### Finding the biaxial strain in the (001) plane that gives WAs2 (C2/m) a target maximum zone-centre phonon frequency without LO shift

Question: at which biaxial strain in the (001) plane does the maximum zone-centre phonon frequency without LO shift of WAs2 (C2/m) reach 301.72 cm⁻¹, within 1.00 cm⁻¹? Calculations with PBEsol in the unnamed plane-wave code answer it. Runs are available only at -1, -0.5, 0, +0.5 and +1 %.

The first run is at 0 %. It gives 295.96 cm⁻¹. The value is below the target. With one run the direction is not known, so the second run is at -1 %. Result: 308.76 cm⁻¹. A straight line through the two latest runs meets the target at about -0.45 %. At -0.5 %, the nearest setting, the run gives 302.41 cm⁻¹. This is within the tolerance. The search ends.